This record addresses the following question: which of 11 films with (11-20) faces has an ionisation energy of 5.766 eV, within 0.090 eV? The ionisation energy is calculated for one candidate at a time with PBE in CP2K 2026.2. Structural relaxation was carried out separately, with PBEsol, before the properties were computed.

Earlier calculations give the following values of band gap for the candidates.

| candidate | crystal structure | film | band gap (eV) |
|---|---|---|---|
| SiGe2Sn(11-20) | P3m1 | 6.2 Å, H-capped | 1.9 |
| CdAs2O6(11-20) | P-31m | 9.8 Å | 1.5 |
| Si2Ge5C(11-20) | P3m1 | 7.5 Å | 0.4 |
| ScAlGaN3(11-20) | P3m1 | 4.8 Å | 1.4 |
| ScAlO3(11-20) | R3c | 10.1 Å | 3.9 |
| CaHfO2F2(11-20) | R3m | 3.7 Å | 4.3 |
| AlGaAsN(11-20) | P3m1 | 5.4 Å | 0.5 |
| AlBP2(11-20) | R3m | 7.0 Å | 0.8 |
| GaBSb2(11-20) | R3m | 8.0 Å | 0.4 |
| MgScGaO4(11-20) | R3m | 8.2 Å | 3.0 |
| SiGe(11-20) | P3m1 | 7.8 Å, H-capped | 1.2 |

In earlier results for films with (11-20) faces, the ionisation energy was mostly higher when the band gap was larger. This tendency is used to select among the candidates.

The first candidate is SiGe2Sn(11-20), with an ionisation energy of 5.078 eV.

This result is too low. A crystal with a larger band gap is therefore next. This is MgScGaO4(11-20), with a band gap of 3.0 eV. It gives 5.725 eV.

This value lies within the tolerance, which identifies the crystal sought. The search stops after two runs.